Using PBEsol in VASP 6.6.1, the density is calculated for candidates from 14 crystals of space group Pmmn in turn until one lies within 0.40 g/cm³ of 3.97 g/cm³.

The following table gives the known mean atomic mass of each candidate.

| candidate | mean atomic mass (u) |
|---|---|
| PtIr3 | 193 |
| Mg2Zn2OF6 | 28 |
| ZrHfSe4 | 98 |
| Ag3Au | 130 |
| ScAlN2 | 25 |
| ScTaAlAs | 82 |
| ZrTiC2 | 41 |
| NiPd2Sn | 98 |
| InBi | 162 |
| AgAu | 152 |
| HfTiO4 | 48 |
| InAu2Sb | 158 |
| CsAg2IBrCl | 98 |
| ZrTi | 70 |

The choice is guided by earlier results for crystals of space group Pmmn: a higher density is mostly found where the mean atomic mass is higher.

The search starts with ZrHfSe4, which gives 7.02 g/cm³. Since the value is above the target, a crystal with a lower mean atomic mass is chosen next. This is ZrTi (70 u), which gives 5.88 g/cm³. Above target. Next is HfTiO4, chosen for its lower mean atomic mass (48 u), with the result 7.85 g/cm³. The result for HfTiO4 moved away from the target, against the rule of thumb, so mean atomic mass alone does not decide the outcome. The search continues. To bring the value down, ScAlN2 is calculated next, with a lower mean atomic mass of 25 u. It yields 4.23 g/cm³. The result matches the target of 3.97 g/cm³ within the tolerance, so this crystal is the one sought.